## Matching a wanted density with one of the crystals of space group I4/mmm

The task: among 13 crystals of space group I4/mmm, find one with a density of 5.11 g/cm³, within 0.30 g/cm³. Each candidate takes a BLYP calculation in VASP, run one after another. Each candidate's mean atomic mass is already available:

| candidate | mean atomic mass (u) |
|---|---|
| Ta3Cu | 152 |
| Mg | 24 |
| I | 127 |
| TlF | 112 |
| CuO | 40 |
| SiO2 | 20 |
| Cu3O2 | 45 |
| Rb | 85 |
| WSi2 | 80 |
| Sc | 45 |
| H | 1 |
| BaO2 | 56 |
| Rb3Ba | 98 |

In earlier results for crystals of space group I4/mmm, the density mostly rises with the mean atomic mass, so a higher mean atomic mass points to a higher density. This guides our choice. First comes Mg: 1.70 g/cm³. Since the value is too low, the next candidate has a higher mean atomic mass: BaO2 with 56 u, giving 5.16 g/cm³. That is close enough to the target of 5.11 g/cm³, so this crystal is the answer.